Share of Ti replaced by Ta as a route to a target lattice parameter a in TiSi (Cmmm)

For TiSi (Cmmm), we seek the share of Ti replaced by Ta at which the lattice parameter a comes to 3.5786 Å within 0.0030 Å, using PW91 calculations in SIESTA. Calculations are available only at 0, 25, 50, 75 and 100 %, so the answer must be chosen from these settings.

A first calculation at 25 % yields 3.6058 Å. The result lies above the target, but one run cannot tell which way the setting should move. A run at 0 % gives 3.6487 Å. A linear estimate places the target at about 41 %. At 50 %, the nearest available setting, the result is 3.5857 Å.

A further step in the same direction, to 100 %, gives 3.5709 Å, the last one having fallen short of the target. A linear estimate from the last two results puts the target at about 74 %, so the run is made at 75 %, the closest setting available, and gives 3.5779 Å. The target of 3.5786 Å is thereby reached within the tolerance, after five runs in total.